To find a crystal among 14 crystals of three elements with a Young's modulus of 93 GPa (within 10 GPa), candidates were calculated one after another at the PET-MAD-S 1.6 level using UPET.

Earlier calculations provide the volume per atom for every candidate, as summarized below.

\begin{tabular}{lrr}
\hline
candidate & structure & volume per atom (Å³) \\
\hline
AlGa2Sb3 & P3m1 & 29.123 \\
Si4GeC5 & I-4m2 & 10.656 \\
NaSbN2 & I-42d & 15.565 \\
TaNb4N5 & I4/m & 10.858 \\
Al3Pd4Pb & R3 & 15.951 \\
Zn3Pt3Sn2 & Pmm2 & 17.122 \\
Y4P2S3 & P-43m & 29.582 \\
GaB2P3 & P3m1 & 14.252 \\
InPt6Sb & P4/mmm & 16.425 \\
GaAlN2 & R-3m & 8.781 \\
Ba4ClF7 & Pm & 20.560 \\
Rb2WCl6 & Fm-3m & 27.026 \\
LiAgCl2 & P4/mmm & 20.026 \\
ZrHfN2 & R3m & 15.015 \\
\hline
\end{tabular}

For crystals of three elements, earlier results indicate that the Young's modulus is mostly lower where the volume per atom is larger. We use this to guide the choice.

We began with Si4GeC5, whose Young's modulus comes out as 400 GPa.

The value lies above the target, and the next candidate, Rb2WCl6, has a larger volume per atom of 27.026 Å³. It yields 15 GPa.

With the result below the target, we turned to Ba4ClF7, whose volume per atom of 20.560 Å³ is smaller, and found 27 GPa.

As the result is too low, Zn3Pt3Sn2 was taken next because of its smaller volume per atom, 17.122 Å³, and it gives 71 GPa.

On a linear estimate from the two most recent results, the target corresponds to a volume per atom near 15.403 Å³. The closest remaining candidate is NaSbN2, at 15.565 Å³. Its result is 87 GPa.

This matches the target of 93 GPa within the tolerance, so this crystal is the one in question.